### Selecting the share of S replaced by Se for a given density in Cd2HgS3 (P3m1)

At which share of S replaced by Se does the density of Cd2HgS3 (P3m1) come to 5.59 g/cm³, within a tolerance of 0.03 g/cm³? Calculations with PBE, carried out in VASP 6.6.1, are used to answer this. Runs were possible at 0, 16.7, 66.7, 83.3 and 100 % only, and the discussion below is confined to these settings.

The first calculation, at 100 %, gives 6.07 g/cm³. With the initial run placed at the end of the range and its result lying above the target, every remaining candidate setting lies on a single side. Of these, 83.3 % is taken next, and it gives 5.99 g/cm³. The last step moved the value in the right direction but not far enough. The next calculation is therefore made further on, at 66.7 %, and gives 5.90 g/cm³. A linear estimate based on the last two runs places the target near 10 %. The closest setting that can be used is 16.7 %, and there the result is 5.59 g/cm³. This lies within the tolerance, and the search therefore ends after four runs.